### Which of the crystals of two elements has the wanted minimum direct gap?

We look for a minimum direct gap of 1.3 eV, to within 0.1 eV, among 14 crystals of two elements, calculating the candidates one by one with optB86b-vdW in VASP. The crystal structures had been relaxed with PBEsol before these calculations.

The table below lists the known mean atomic mass of each candidate.

```
candidate	structure	mean atomic mass (u)
SnO2	Pbcn	50.24
Sr3As2	P-3m1	82.54
Ge3C5	P-43m	34.74
NaN3	C2/m	16.25
Ge3N4	P6_3/m	39.13
RuSi	P2_13	64.58
ZrO2	Pca2_1	41.07
SnC	P6_3mc	65.36
Ga2O3	R-3c	37.49
Sr3As2	R-3c	82.54
SnO2	rutile	50.24
CdTe	wurtzite	120.00
ZrO2	rutile	41.07
Si7Ge	Amm2	33.65
```

Among crystals of two elements, a higher mean atomic mass has mostly gone together with a smaller minimum direct gap in earlier results. This helps us decide which candidate to try. The first candidate is RuSi, and its minimum direct gap comes out as 0.3 eV. Too low, so we move to a lower mean atomic mass and try ZrO2 (Pca2_1) (41.07 u). Its result is 4.0 eV. The value is too high. SnO2 (Pbcn) has a higher mean atomic mass, namely 50.24 u, so it comes next, giving 1.3 eV. With this result inside the tolerance, the search has found its crystal after three runs.